Using PBEsol in GPAW 26.7.0, I calculate the band gap of 10 crystals that contain magnesium one at a time until one reaches 7.0 eV within 0.2 eV. Before these calculations, I relaxed the crystal structures with PBE. The table below lists the mean atomic mass of each candidate, which is already known.

| candidate | mean atomic mass (u) |
|---|---|
| Mg2ZnSiO5 (Cmme) | 24.67 |
| MgCd2Se3 (P3m1) | 81.01 |
| MgSiO3 (C2/c) | 20.08 |
| LiMgF3 (Cmcm) | 17.65 |
| MgMnS2 (Cm) | 35.84 |
| Mg3ZnTe4 (P-43m) | 81.09 |
| Mg3CdTe4 (P-43m) | 86.97 |
| Mg2TiSnO6 (P4mm) | 31.12 |
| LiMgP (Pnma) | 20.74 |
| Mg2ZrSnO6 (P4/mmm) | 35.45 |

For crystals that contain magnesium, earlier results link a higher mean atomic mass to a lower value of band gap in most cases. I pick candidates with this in mind.

My first run is for Mg3CdTe4, and the result is 1.6 eV. Too low, so I move to a lower mean atomic mass and pick LiMgF3 (17.65 u). The result is 6.9 eV. With this crystal the search is complete after two runs.